The question is which of 8 crystals of space group I-4m2 has a mean nearest-neighbour distance of 2.6218 Å, within 0.0200 Å. To answer it, the mean nearest-neighbour distance is calculated with vdW-DF-cx in SIESTA, one candidate after the other.

For every candidate, the mean atomic mass is known in advance and given below.

```
candidate,mean atomic mass (u)
La2H2C,58.37
In2H2C,48.73
Ga3In2Sb5,104.76
Ge5C,62.53
Ge2Sn,87.99
Y2H2C,38.37
GeBiSbTe4,130.54
Ge2Sn3C,85.57
```

Earlier results for crystals of space group I-4m2 show that those with a higher mean atomic mass mostly have a larger mean nearest-neighbour distance. This guides the choice of candidates.

First in line is Y2H2C, with a calculated value of 2.2006 Å. To bring the value up, the search moves to a higher mean atomic mass. With 85.57 u, Ge2Sn3C is chosen, and it gives 2.4870 Å. Next comes Ga3In2Sb5, whose mean atomic mass of 104.76 u is closest to the linear estimate of 107.79 u. Its result is 2.7356 Å. A linear estimate from the last two results places the target near a mean atomic mass of 95.98 u. The closest remaining candidate is Ge2Sn (87.99 u), which yields 2.5997 Å. The search ends here without a match. From the results so far and the rule that guided the search, the wanted crystal should have a mean atomic mass between 87.99 u and 104.76 u, but none of the untried candidates falls in that range. The closest result came from Ge2Sn, at 2.5997 Å.